The biaxial strain in the (100) plane that brings the strain normal to the plane of Bi (Cmce) to 0.90 % ± 0.20 % is sought, using PET-OMat-S in UPET 0.3.1. The available settings are limited to -1.5, -0.75, +0.75 and +1.5 %. No other values can be run.

The search begins at +0.75 %, with a result of −1.17 %. The value is too low. Since a crystal that is stretched in a plane usually gets thinner across it, the next run uses −1.5 %, which gives 2.20 %. A straight line through the last two runs reaches the target near −0.63 %. The nearest available setting, −0.75 %, gives 0.93 %. The target is met within the tolerance, which ends the search.

The table below lists all runs described above, in the order in which they were made.

```
strain (%)	normal strain (%)
0.75	-1.17
-1.5	2.20
-0.75	0.93
```